Among 9 crystals that contain molybdenum, we search for one with a density of 7.7 g/cm³ within 0.1 g/cm³, calculating each candidate separately with PET-MAD-S 1.6 in UPET.

For every candidate, the mean atomic mass is known in advance:

```
candidate,structure,mean atomic mass (u)
TiMo3N4,P2/m,49
Cr4Mo4CN7,P3m1,44
MoSiGe,Cmcm,66
MoPb2O5,C2/m,74
AlMoN,P4/nmm,46
WMoSi2Ge2,P4mm,80
Sr2MoO4,I4/mmm,48
Hf2MoN3,P-3m1,82
MoGeC2,R3m,48
```

Since earlier results for crystals that contain molybdenum show that a higher mean atomic mass mostly comes with a higher density, the mean atomic mass serves as a guide.

The first candidate is WMoSi2Ge2, whose density comes out as 9.4 g/cm³. To bring the result down, the search picks a crystal with a lower mean atomic mass: MoSiGe (66 u). It gives 7.7 g/cm³. Here we have found the crystal in question, and no further run is needed.